At which strain along [11-20] under uniaxial stress does the band gap of ScGe2SbTe5 (P3m1) reach 0.387 eV, within 0.005 eV? I answer this with rev-vdW-DF2 calculations in VASP. Runs are available at 0, +1.2, +2.4 and +3.6 % and at no other settings.

The first run, at 0 %, gives 0.406 eV. My first run used the setting at one end of the range, and its result came out too high. That leaves only settings on one side, so I ran +2.4 % next, which gives 0.340 eV. The linear estimate from the last two runs is about +0.7 %. I run the closest setting, +1.2 %, and get 0.385 eV. It matches the target of 0.387 eV within the tolerance. Search complete.